The maximum gap near the Fermi level across point defects in crystals that contain germanium: locating a target value

The target is a maximum gap near the Fermi level of 0.55 eV ± 0.10 eV. Among 10 point defects in crystals that contain germanium, candidates are calculated one by one using r2SCAN (GPAW).

The distance to the site's neighbours of the candidates, known from previous calculations, is listed below.

```
candidate,crystal structure,defect,mean distance to neighbours (Å)
SiGe3,R3m,"Bi-doped, cell of 28 atoms",2.708
Si13Ge3,Cm,"Ga-doped, cell of 32 atoms",2.416
Si3Ge,Cm,25% As,2.421
Si2GeN4,spinel,"O-doped, cell of 28 atoms",1.932
Si4Ge,Cm,"Mg-doped, cell of 30 atoms",2.573
Mg2SiGeN4,Pc,"S-doped, cell of 32 atoms",2.302
SiGe5,P3m1,"B-doped, cell of 36 atoms",2.151
Si6GeC5,P31m,"Sn-doped, cell of 36 atoms",2.183
Ge2SnTe3,Cm,"In-doped, cell of 24 atoms",3.157
TiGeO4,I4_1/a,"Nb-doped, cell of 24 atoms",2.102
```

Previous results for point defects in crystals that contain germanium establish a tendency for the maximum gap near the Fermi level to be smaller where the distance to the site's neighbours is larger. The search makes use of this.

1. For Si3Ge with 25% As, the first candidate, the calculated maximum gap near the Fermi level is 0.36 eV.
2. The value falls short of the target. Ga-doped Si13Ge3, whose distance to the site's neighbours is smaller at 2.416 Å, is calculated next. It gives 0.47 eV.

This crystal is therefore identified as the one sought, and no further candidates are examined.